Question: which strain along [0001] under uniaxial stress brings the maximum zone-centre phonon frequency without LO shift of GaAlP2 (P3m1) to 435.64 cm⁻¹, within 0.90 cm⁻¹? We use LDA calculations in VASP 6.6.1 to find out. Only the settings -1.5, 0, +1.5 and +3 % can be used for the runs.

The first run is at 0 %. It gives 442.87 cm⁻¹. This is too high. One run does not show which way to go. So we make a second run at −1.5 %. It gives 447.33 cm⁻¹. From the last two runs, a straight line points to about +2.4 %. We use +3 %, the nearest available setting. The result is 433.85 cm⁻¹. The target lies between the results at 0 % and +3 %. So we try +1.5 %, which lies between them. The result is 438.33 cm⁻¹. The closest result is 433.85 cm⁻¹, from +3 %. It is still outside the tolerance. The target 435.64 cm⁻¹ lies between the results for the neighbours +1.5 % and +3 %. A straight line between these results crosses the target at about +2.4 %.

For reference, the table below lists the runs in the order in which they were carried out.

| strain (%) | max. phonon at Γ, no LO shift (cm⁻¹) |
|---|---|
| 0 | 442.87 |
| −1.5 | 447.33 |
| 3 | 433.85 |
| 1.5 | 438.33 |